## Locating a desired maximum zone-centre phonon frequency without LO shift among crystals that contain scandium

The question here is which of 14 crystals that contain scandium has a maximum zone-centre phonon frequency without LO shift of 257.89 cm⁻¹, within 20.00 cm⁻¹. I calculated the maximum zone-centre phonon frequency without LO shift for one candidate at a time with PET-OMat-S in UPET. For all candidates the mean atomic mass is known beforehand, as shown here.

| candidate | mean atomic mass (u) |
|---|---|
| ScAlCdPt (F-43m) | 94.86 |
| ScZrIr4 (F-43m) | 150.84 |
| Sc2Cu3Ru3C2 (P-4m2) | 60.78 |
| ScAl3C3 (P6_3/mmc) | 23.13 |
| YScN2 (C2/m) | 40.47 |
| La2ScTiO6 (Pm) | 46.66 |
| Y6ScGaN8 (C2/m) | 47.51 |
| Sr2ScVO6 (P4/mmm) | 36.71 |
| Sc7GaN8 (P2/m) | 31.03 |
| Sc2Ge2Te4S (Cm) | 86.40 |
| YSc2GaN4 (Pmmm) | 38.07 |
| Sc2Al2Sn (P4/mbm) | 52.52 |
| Sc4AlInN6 (C2/m) | 33.81 |
| YSc2InN4 (Cmmm) | 43.71 |

The choice was guided by earlier results for crystals that contain scandium, in which a higher mean atomic mass mostly came with a lower maximum zone-centre phonon frequency without LO shift.

A first calculation for Sc7GaN8 gave 650.16 cm⁻¹.

The value was too high. ScAlCdPt has a higher mean atomic mass (94.86 u) and gave 263.25 cm⁻¹.

With this result inside the tolerance, this crystal is the one sought, found after two runs.